### A target minimum direct gap among crystals that contain calcium

Which of 15 crystals that contain calcium comes to a minimum direct gap of 5.551 eV, within 0.200 eV, is found by calculating the candidates one after another with r2SCAN in the unnamed plane-wave code. The following table shows the mean atomic mass of each candidate, a property available before the search begins.

| candidate | structure | mean atomic mass (u) |
|---|---|---|
| BaCaHfTiO6 | F-43m | 50.0 |
| CaClF | P6_3/mmc | 31.5 |
| CaS | rock salt | 36.1 |
| Sr2CaGa3Ge3H3 | R3 | 53.8 |
| CaZnBiF | P4/nmm | 83.4 |
| CaZrO3 | cubic perovskite | 35.9 |
| CaSnO3 | cubic perovskite | 41.4 |
| Ca2SiO4 | P2_1/c | 24.6 |
| Ca2ZrTiO6 | I4/m | 31.5 |
| Ca2TiSnO6 | Fm-3m | 34.3 |
| Ca2SF2 | P-3m1 | 30.0 |
| CaZnSi2O6 | C2/c | 25.8 |
| CaSeO4 | I4_1/a | 30.5 |
| CaMn2Sb2 | P-3m1 | 78.7 |
| SrCaTi2O6 | P4mm | 31.9 |

For crystals that contain calcium, earlier results suggest a useful rule: where the mean atomic mass is higher, the minimum direct gap is mostly smaller. This helps decide which candidate to try.

We start with Ca2TiSnO6. Its minimum direct gap is 3.651 eV. To bring the value up toward the target, we take Ca2SiO4, with a lower mean atomic mass of 24.6 u. Its result is 5.462 eV. The target of 5.551 eV has now been reached closely enough, and this crystal ends the search after two runs.